The question considered here is which pressure brings the density of ZnHgTeS (P3m1) to 7.17 g/cm³, to within 0.02 g/cm³. It is answered by calculations in LAMMPS with Stillinger-Weber. Runs were possible at 0, 1.5, 3, 4.5 and 6 GPa only, and the discussion below is confined to these settings.

At 0 GPa, the initial calculation yields a value of 6.79 g/cm³.

At 3 GPa, the calculation gives 7.05 g/cm³. This setting was selected because the preceding value was too low and because pressure raises the density.

Drawing a straight line through the two most recent results, the target would be met at approximately 4.4 GPa. The calculation is therefore made at 4.5 GPa, the nearest available setting, and gives 7.16 g/cm³.

This lies within the tolerance, and the search therefore ends after three runs.